Which share of P replaced by N gives GaAlP2 (P-4m2) the wanted mean nearest-neighbour distance

We look for the share of P replaced by N that brings the mean nearest-neighbour distance of GaAlP2 (P-4m2) to 2.0698 Å (tolerance 0.0200 Å), calculating with PBE in VASP. Only the settings 0, 25, 50, 75 and 100 % are available for runs.

The search begins at 25 %, with a result of 2.1276 Å. That is too high, and one run does not show which way to go, so a second run is made at 50 %. It gives 2.0634 Å. That is close enough to the target of 2.0698 Å, and no further runs are needed. By interpolation, the setting for exactly 2.0698 Å is about 47.5 %.